Task: set the biaxial strain in the (001) plane so that the mean nearest-neighbour distance of SiC (zinc blende) is 1.877 Å, within 0.002 Å. Method: PBE. Program: VASP 6.6.1. The choice of setting is limited to -2.4, -1.2, 0, +1.2 and +2.4 %.

At 0 %, the first run gives 1.896 Å. The value so far is too high. Since stretching a crystal usually moves its atoms apart, the next setting is -1.2 %. It gives 1.886 Å. From the last two runs, a straight line puts the target at about -2.3 %. At -2.4 %, the closest setting, the run gives 1.876 Å. This lies within the tolerance. The search is complete after three runs.